### Locating the pressure at which FeRuBi2O6 (C2/m) attains a given lattice parameter a

The aim of this series is to determine at which pressure the lattice parameter a of FeRuBi2O6 (C2/m) reaches 5.849 Å, within 0.007 Å. Calculations with PET-OMat-S in UPET 0.3.1 are used to answer this. Calculations can be carried out only at the following settings: 0, 1.5, 3 and 4.5 GPa.

The initial run was made at 0 GPa and produced 5.898 Å. The value obtained so far is too high. Since pressure usually shortens the lattice parameters, the next run was made at 1.5 GPa, which gives 5.862 Å. The last step went in the right direction but not far enough, so the next run was made further on, at 3 GPa. It gave 5.827 Å. The available settings do not permit a result within the tolerance. The results for 1.5 GPa and 3 GPa, which are adjacent, bracket the target of 5.849 Å without either falling inside the tolerance. The setting 1.5 GPa comes nearest, with 5.862 Å, and linear interpolation gives an estimate of about 2.1 GPa for the target.